### A target longitudinal speed of sound among crystals of three elements

The task is to find which of 11 crystals of three elements has a longitudinal speed of sound of 2.9 km/s, within 0.2 km/s. The longitudinal speed of sound is calculated for one candidate at a time, with SevenNet-l3i5 in SevenNet.

For reference, the table lists the volume per atom of each candidate, taken from earlier calculations.

```
candidate	structure	volume per atom (Å³)
NiPtSi	P6_3/mmc	12.808
AlB5P6	Cm	12.673
Zn3CdO4	P-43m	13.460
Fe2NiIr	P2/m	12.022
PdPtSi	half-Heusler	15.687
Ba3PbO	Pm-3m	34.293
SnSb2O6	R3	15.631
NbCo2Ru	P4/mmm	13.233
NiPt3As8	R-3	18.053
LiInTe2	R-3m	27.848
Hf3Ti5N8	P4mm	10.550
```

Within crystals of three elements, those with a larger volume per atom have in earlier results mostly shown a lower longitudinal speed of sound, so the volume per atom serves as a guide when choosing among the candidates.

For the first candidate, Zn3CdO4, the calculation gives 5.3 km/s. Since the result is above the target, we turn to a crystal with a larger volume per atom, namely LiInTe2 (27.848 Å³). It gives 2.9 km/s. We have therefore found the crystal in question and can stop here.